The task is to find the biaxial strain in the (100) plane that gives HfPtS4 (P2/m) a mean nearest-neighbour distance of 2.446 Å, to within 0.001 Å. The runs use PBE+D3(BJ) in VASP. Calculations are available only at the following settings: -2, -1, 0, +1 and +2 %.

We start at +2 % and obtain 2.450 Å. So far the result is too high. It is known that stretching a crystal usually moves its atoms apart. The search therefore continues with 0 % and obtains 2.441 Å. A straight line through the last two runs reaches the target at about +1.1 %. The nearest available setting is +1 %, which gives 2.446 Å. The result is close enough to the target of 2.446 Å, and the search stops here.

Each run mentioned so far appears in the table below, listed in the order of calculation.

\begin{tabular}{lr}
\hline
strain (\%) & mean nearest-neighbour distance (Å) \\
\hline
2 & 2.450 \\
0 & 2.441 \\
1 & 2.446 \\
\hline
\end{tabular}